Which of 11 crystals that contain phosphorus has a transverse speed of sound of 3.837 km/s, within 0.070 km/s? This is found by calculations with PBE in VASP, one candidate at a time. For each candidate, the mean atomic mass is known in advance. The values are as follows.

```
candidate,mean atomic mass (u)
In6Sb2AsP3 (P31m),92
Mg4PBr5 (P-62m),53
Ca3PF3 (Pm-3m),30
AlIn2P3 (I-4m2),58
Ca6BiPCl6 (P4/mmm),50
Al5GaAs4P2 (Cm),47
Ga2AsP (P3m1),61
Sc2PCl3 (P4/mmm),38
Y4P3N (Pm-3m),58
GaP (rock salt),50
Ru2P (antifluorite),78
```

Among crystals that contain phosphorus, a higher mean atomic mass has mostly been found together with a lower transverse speed of sound. The choice of candidates is guided by this.

First, Ru2P is calculated. The result is 2.400 km/s. The value is too low. The next candidate, Sc2PCl3, has a lower mean atomic mass (38 u). For it, 3.602 km/s is obtained. A straight line through the last two results puts the target at a mean atomic mass of about 30 u. Of the crystals left, Ca3PF3 comes nearest, with 30 u. It gives 3.803 km/s. The target of 3.837 km/s is met by this crystal. The search stops here.